# Search among crystals that contain boron for a target formation energy

The task is to find, among 9 crystals that contain boron, one with a formation energy of 0.13 eV/atom within 0.03 eV/atom. The formation energy is calculated with PBEsol in VASP 6.6.1, candidate by candidate.

For each candidate, the volume per atom from earlier calculations is listed below.

```
candidate  structure  volume per atom (Å³)
Nb2MnB2       P4/mbm                  11.0
Mn3B4           Immm                   7.7
InB2SbP2        P3m1                  17.9
MgSi2B2         Pnnm                  13.6
VCd2BO6           R3                  11.2
Ga3BSb3N          Cm                  21.5
LaScB4C4        P4/m                  10.3
CaGeBP        P4/nmm                  17.7
FeCo2NiB4         Pm                   7.6
```

Among crystals that contain boron, a larger volume per atom has mostly gone with a higher formation energy in earlier results, and the choice follows this. Starting with CaGeBP, we obtain a formation energy of -0.28 eV/atom. Below target. The next candidate, Ga3BSb3N, has a larger volume per atom of 21.5 Å³ and gives 0.14 eV/atom. This crystal is therefore the one looked for. Search complete after two runs.